# Finding a crystal with a set density of states near the Fermi level among films with (100) faces

Here the question was which of 11 films with (100) faces reaches a density of states near the Fermi level of 0.44 states/eV per atom, to within 0.02 states/eV per atom. The candidates were done one after another with PBE in Quantum ESPRESSO. From earlier calculations, the mean nearest-neighbour distance of each candidate is already known:

```
candidate	crystal structure	film	mean nearest-neighbour distance (Å)
Ti2SiGe(100)	C2/m	4.4 Å	2.6343
Nb2GeSe(100)	Imm2	6.9 Å	2.5722
NbO2(100)	C2/m	18.5 Å	1.9301
ScNbB2(100)	Pmn2_1	7.9 Å	2.0618
SnBi(100)	I-4m2	12.4 Å	3.1305
Ti2Pt5Mo3(100)	–	11 Å, Ti at the surface	2.7125
CoAuSi2(100)	Pmn2_1	7.0 Å	2.2925
LaAl3Au(100)	I4mm	6.6 Å	2.7247
Y3AgAu(100)	–	8 Å, Au at the surface	2.9767
TiGa3(100)	I4/mmm	5.7 Å	2.7088
TiTaSi3Ge(100)	C2	8.5 Å	2.5448
```

Among films with (100) faces, a larger mean nearest-neighbour distance has mostly gone with a higher density of states near the Fermi level in earlier results. I used that to guide the choice.

I started with Ti2Pt5Mo3(100), which gives 1.07 states/eV per atom.

This is more than the target, which points toward a smaller mean nearest-neighbour distance. NbO2(100), with 1.9301 Å, gives 0.34 states/eV per atom.

From a linear estimate based on the last two results, a mean nearest-neighbour distance of about 2.0373 Å is needed. Among the remaining crystals ScNbB2(100), at 2.0618 Å, is nearest to that. It gives 0.45 states/eV per atom.

That is close enough to 0.44 states/eV per atom, so the search stops with this crystal.